Finding the biaxial strain in the (010) plane that gives Si6GeC5 (Cm) a chosen volume per atom

The aim is to find the biaxial strain in the (010) plane at which Si6GeC5 (Cm) has a volume per atom of 11.728 Å³, to within 0.040 Å³. Each trial setting is calculated with PET-OMAD-S using UPET. Runs are available at -4.5, -3, -1.5 and 0 % and at no other settings.

The search opens with a run at -4.5 %, which gives 10.967 Å³. The value obtained so far is too low. Since stretching a crystal usually gives it more volume, the next run uses -1.5 %, which gives 11.439 Å³. Fitting a straight line through the last two runs, we expect the target near +0.3 %. The closest setting available is 0 %, and there the result is 11.711 Å³. This is within the tolerance, so the search is complete.